## Search for a target ionisation energy among films that contain strontium

Among 11 films that contain strontium, a crystal is sought whose ionisation energy equals 5.980 eV, within 0.090 eV. Each candidate is calculated in turn with r2SCAN in the unnamed plane-wave code. Earlier calculations give the band gap of each candidate, as listed below.

```
candidate         crystal structure    film  band gap (eV)
SrCdSnH2(11-20)                P3m1   7.1 Å           0.89
SrCuAs(11-20)              P6_3/mmc   6.3 Å           0.45
SrCaTe2(110)                 P4/mmm  16.2 Å           2.17
Sr2TiSnO6(100)                 I4/m   5.6 Å           3.63
SrMg2As2(11-20)               P-3m1   8.8 Å           1.70
RbSrCO3F(11-20)               P-6m2  13.2 Å           4.29
Sr2NF(001)                    Fd-3m   5.3 Å           0.85
SrCl2(110)                 fluorite  17.1 Å           5.34
Sr3Al2O6(101)                I4/mmm  11.0 Å           2.82
Sr2HfSiO6(110)                Fm-3m   5.5 Å           2.02
BaSrZn2S2O2(010)               Amm2   9.6 Å           2.44
```

For films that contain strontium, earlier results indicate that the ionisation energy is mostly higher where the band gap is larger. This trend guides the choice.

1. The first candidate is BaSrZn2S2O2(010), with a calculated ionisation energy of 4.821 eV.
2. A larger band gap is needed after this low result, and RbSrCO3F(11-20), at 4.29 eV, is calculated next, giving 5.552 eV.
3. Too low a result leads to SrCl2(110), a candidate with a larger band gap (5.34 eV). The calculation gives 6.462 eV.

The search ended without a match. Based on the results gathered and the rule that guided the search, the wanted crystal was expected to have a band gap between 4.29 eV and 5.34 eV, yet none of the untried candidates fell within that range. The closest result was that of RbSrCO3F(11-20), at 5.552 eV.